This workflow searches for the biaxial strain in the (0001) plane that brings the density of GaBiO4 (P3_121) to 5.86 g/cm³ (tolerance 0.03 g/cm³). Each run is a PBE calculation in VASP. Only the settings -3, -1.5, 0, +1.5 and +3 % are available for runs in this workflow.

The first run, at 0 %, gives 5.60 g/cm³. Because stretching a crystal usually lowers its density and the current value is too low, the workflow selects -1.5 % as the next setting. It returns 5.73 g/cm³. A straight line through the last two runs reaches the target at about -3.0 %. The nearest available setting is -3 %, which gives 5.86 g/cm³. This lies within the tolerance, so the search ends.